**Search for a specified shear modulus among crystals that contain germanium**

Which of 9 crystals that contain germanium has a shear modulus of 36.3 GPa, to within 3.0 GPa? To answer this, the shear modulus is calculated for individual candidates in turn, using PBEsol in VASP. The following table summarises the volume per atom of the candidates, taken from earlier calculations.

```
candidate      structure  volume per atom (Å³)
Mg2SiGeO6             R3                 9.298
Hf2SiGeO8            I-4                 9.901
NiRuGe2           Pmn2_1                13.915
HfSi2GeO8           C222                10.405
Cs2Ge2O3            R-3m                23.223
YTaSiGeO8          I-4m2                11.439
LiInGe      half-Heusler                20.733
Cd2SiGeAs4           I-4                24.412
ZnGeAs2            I-42d                22.432
```

Earlier results for crystals that contain germanium show that those with a larger volume per atom mostly have a lower shear modulus. This guides the choice of the next candidate.

1. For HfSi2GeO8, the first candidate, the calculated shear modulus is 72.2 GPa.
2. With the result too high, a candidate with a larger volume per atom is selected, namely NiRuGe2 at 13.915 Å³. It yields 88.2 GPa.
3. The result for NiRuGe2 moved away from the target, contrary to the rule of thumb. This indicates that the volume per atom is not the sole factor. The search continues. To lower the result, the next crystal has a larger volume per atom: Cs2Ge2O3, at 23.223 Å³. Its calculation gives 21.1 GPa.
4. Drawing a straight line through the two most recent results gives a volume per atom of roughly 21.114 Å³. Among those left, LiInGe (20.733 Å³) is nearest and yields 36.5 GPa.

This crystal meets the target of 36.3 GPa within the tolerance and is the one sought.